**Finding the strain along [001] under uniaxial stress that gives Si6GeC5 (Cm) the wanted uniaxial stress**

For Si6GeC5 (Cm), we search for the strain along [001] under uniaxial stress that gives a uniaxial stress of −1.011 GPa, with a tolerance of 0.300 GPa. The calculations use CHGNet 0.3.0 in the chgnet package. Calculations are limited to this set: -1.6, -0.8, +0.8 and +1.6 %.

Our starting point is −1.6 %, with a result of −2.457 GPa. We know that more stretching needs more tensile stress. With the current value too low, that points towards +0.8 %, and the run there gives 1.147 GPa.

A linear estimate from the last two runs points to about −0.64 %. We take −0.8 %, the closest available setting, and get −1.218 GPa. The result lies within the tolerance, which completes the search.